The question considered is which thickness of a film with (10-10) faces brings the ionisation energy of CdTe (wurtzite) to 5.268 eV, with a tolerance of 0.004 eV. It is answered by PBEsol calculations in Quantum ESPRESSO 7.5. Calculations are available only at the following settings: 4, 7.9, 11.9 and 15.8 Å.

The first run, at 15.8 Å, gives 5.255 eV.

A value that is too low at the outermost setting leaves only one direction open. This was the outcome of the first run, and the search continued with 7.9 Å, which gave 5.291 eV.

The target lies between the results at 7.9 Å and 15.8 Å, so the next run is made at 11.9 Å, between them. It gives 5.266 eV.

This is within the tolerance, and the search ends here.